**Finding the biaxial strain in the (0001) plane that gives HfCu2P2 (P-3m1) a chosen volume per atom**

The target is a volume per atom of 14.79 Å³ for HfCu2P2 (P-3m1). A deviation of up to 0.02 Å³ is acceptable. We change the biaxial strain in the (0001) plane and calculate with PBEsol in the unnamed code. Only the following settings can be chosen for a run: -1.5, -1, -0.5 and 0 %.

First we try 0 %. We obtain 14.84 Å³. The current value is too high. Here the physics helps, since stretching a crystal usually gives it more volume. The next setting is therefore -1 %. It gives 14.66 Å³. Draw a straight line through the last two runs. It reaches the target at about -0.28 %. The nearest available setting is -0.5 %, which gives 14.75 Å³. The search ends without a match. The target is 14.79 Å³. It lies between the results for -0.5 % and 0 %, which are neighbouring settings. Neither result is within the tolerance. -0.5 % comes closest, with 14.75 Å³. By linear interpolation, the target would be reached at about -0.28 %.